This search covers 14 crystals that contain sodium. The target is a minimum direct gap of 1.616 eV, within 0.200 eV, calculated with SCAN in GPAW 26.7.0 for one candidate at a time. The crystal structures had been relaxed beforehand with a different method, r2SCAN. The following table lists the mean atomic mass of each candidate, which is already known.

| candidate | mean atomic mass (u) |
|---|---|
| NaSbF4 (R-3m) | 36.79 |
| Na3AlF6 (Fm-3m) | 20.99 |
| NaTl2RhF6 (Fm-3m) | 64.86 |
| NaBiF4 (R-3m) | 51.33 |
| NaSnN (P6_3mc) | 51.90 |
| NaLiNb2O6 (R3) | 31.17 |
| Na2GaInS4 (I-4) | 44.85 |
| Rb2NaRhF6 (Fm-3m) | 41.08 |
| K2NaRhF6 (Fm-3m) | 31.81 |
| Na3GaF6 (Fm-3m) | 25.27 |
| Na3InF6 (Fm-3m) | 29.78 |
| NaAsF4 (R-3m) | 28.98 |
| Na2PtH6 (Fm-3m) | 27.46 |
| NaNb2AgO6 (R3) | 41.27 |

Previous calculations on crystals that contain sodium show a tendency for the minimum direct gap to be smaller when the mean atomic mass is higher, and this informs the selection. The calculation for NaAsF4, the first candidate, gives a minimum direct gap of 4.218 eV. As the value is above the target, NaSnN is tried next, having a higher mean atomic mass (51.90 u). It yields 1.676 eV. This lies within the tolerance of the target, and the crystal is the one looked for. The search ends after two runs.